### Screening films with (111) faces for a target surface energy

Using GPAW 26.7.0 with PBE, I went through 12 films with (111) faces one at a time to find one with a surface energy of 0.378 J/m², within 0.090 J/m².

For each candidate, the mean nearest-neighbour distance from earlier calculations is as follows.

| candidate | crystal structure | film | mean nearest-neighbour distance (Å) |
|---|---|---|---|
| Mg2Sn(111) | antifluorite | 11.8 Å | 2.890 |
| Cu3Pt(111) | Cu3Au type | 8.6 Å | 2.609 |
| Fe3Pd(111) | Cu3Au type | 4.3 Å | 2.478 |
| Cu2O(111) | Pn-3m | 10.0 Å | 1.869 |
| VPt3(111) | Cu3Au type | 6.8 Å | 2.705 |
| Al3Ni(111) | Cu3Au type | 6.7 Å | 2.637 |
| Ti(111) | fcc | 4.7 Å | 2.671 |
| Cu3Au(111) | Cu3Au type | 8.7 Å | 2.625 |
| Fe(111) | bcc | 7.4 Å | 2.396 |
| W(111) | bcc | 7.4 Å | 2.605 |
| LuGa3(111) | Cu3Au type | 7.3 Å | 2.898 |
| Rb2SnBr6(111) | Fm-3m | 12.7 Å | 2.890 |

Past results on films with (111) faces point one way. A larger mean nearest-neighbour distance usually comes with a lower surface energy, and that helps decide what to try.

1. I started with Cu3Pt(111), which gives a surface energy of 1.375 J/m².
2. Too high. Going to a larger mean nearest-neighbour distance, I picked Mg2Sn(111) (2.890 Å), which gives 0.437 J/m².

This result fits, so this crystal is the answer and the search ends.